Here the search runs over 10 crystals that contain caesium. The aim is a minimum direct gap of 1.56 eV, within 0.09 eV, and each candidate is calculated separately with LDA (VWN) in FLEUR MaX-R8.1. The geometry of each crystal comes from an earlier relaxation with r2SCAN, which is a different method from the one used here. For every candidate the mean atomic mass is already known, and the table below lists it.

```
candidate,structure,mean atomic mass (u)
CsPbBr3,cubic perovskite,116.0
Cs3SbBr6,Fm-3m,100.0
CsInS2,I4/mcm,78.0
CsGeI3,cubic perovskite,117.2
CsRb2ScF6,I4/m,46.3
CsPbF3,cubic perovskite,79.4
CsPbI3,cubic perovskite,144.2
Cs2AgSbCl6,Fm-3m,70.8
CsCdP,P4/nmm,92.1
CsPbCl3,cubic perovskite,89.3
```

Within crystals that contain caesium, earlier results show a higher mean atomic mass mostly paired with a smaller minimum direct gap, and this is what guides the choice here.

We begin with CsRb2ScF6 and obtain 6.00 eV. The result lies above the target. We therefore turn to a crystal with a higher mean atomic mass, namely CsGeI3 (117.2 u), and obtain 0.56 eV. A straight line through the last two results puts the target at a mean atomic mass of about 104.2 u. Of the remaining candidates, Cs3SbBr6 comes nearest, at 100.0 u, and it gives 2.73 eV. By a linear estimate the target should lie at a mean atomic mass of about 109.3 u. No remaining candidate is closer than CsPbBr3, at 116.0 u, and its result is 1.53 eV. The result meets the target of 1.56 eV within the tolerance, and this crystal is the one sought.